# Candidates among crystals of space group P3m1 with a prescribed maximum zone-centre phonon frequency without LO shift

Sought: a crystal among 12 crystals of space group P3m1 whose maximum zone-centre phonon frequency without LO shift is 1193 cm⁻¹, within 40 cm⁻¹. The maximum zone-centre phonon frequency without LO shift is obtained with PET-OMat-S in UPET, for one candidate at a time.

The mean atomic mass of each candidate is already known and is listed below.

| candidate | mean atomic mass (u) |
|---|---|
| In2SbAs | 106.6 |
| Al3GaIn2Sb6 | 92.6 |
| SnC7 | 25.3 |
| HfTiMoN3 | 60.7 |
| AlIn4BN6 | 48.4 |
| NiPd2WSi2 | 85.3 |
| ZrSi7C8 | 24.0 |
| GaIn2Sb3 | 110.8 |
| AlGa2AsP2 | 50.5 |
| TiV2MoN4 | 37.7 |
| MnFePd9Pt | 105.3 |
| MgPbSeS | 85.6 |

In the earlier results for crystals of space group P3m1, the maximum zone-centre phonon frequency without LO shift was mostly lower for crystals whose mean atomic mass is higher. This trend guided the order in which candidates were examined.

1. The search begins with NiPd2WSi2, which gives 285 cm⁻¹.
2. With the result too low, SnC7 is taken next, as its mean atomic mass of 25.3 u is lower. It gives 1194 cm⁻¹.

The target of 1193 cm⁻¹ is matched within the tolerance by this crystal, and the search was closed after two runs.